We're looking among 10 crystals of four elements for one with a bulk modulus of 171.8 GPa, give or take 6.0 GPa. Each candidate is calculated with PET-OMat-S in UPET, one after the other.

The table below lists the mean nearest-neighbour distance for every candidate, taken from earlier calculations.

```
candidate	structure	mean nearest-neighbour distance (Å)
ZrHf2CN2	Imm2	2.274
Al2Ga2P3N	I-42m	2.140
CoCu2SiTe4	I-42m	2.573
HfVRu2O8	P-4m2	1.980
ZrTi2WSi4	Pm	2.510
FeNiPdRh	Pmmm	2.616
YRe2GeC	Cmcm	2.223
MnFe2Co5Pt2	P4mm	2.471
Sr7CaIn2Bi2	Fmm2	3.423
Al3CoNiRh	P4mm	2.508
```

The choice is guided by earlier results for crystals of four elements, in which a larger mean nearest-neighbour distance mostly came with a lower bulk modulus.

We start with FeNiPdRh, and its bulk modulus comes out at 158.2 GPa.

The result is below the target, so we pick a crystal with a smaller mean nearest-neighbour distance, namely ZrTi2WSi4 at 2.510 Å, and get 160.3 GPa.

Since that's too low, we look for a smaller mean nearest-neighbour distance. For MnFe2Co5Pt2 the mean nearest-neighbour distance is 2.471 Å, and the result is 179.3 GPa.

Since that's too high, we look for a larger mean nearest-neighbour distance. For Al3CoNiRh the mean nearest-neighbour distance is 2.508 Å, and the result is 171.0 GPa.

That is within the tolerance, so this crystal is the one we were looking for, found after four runs.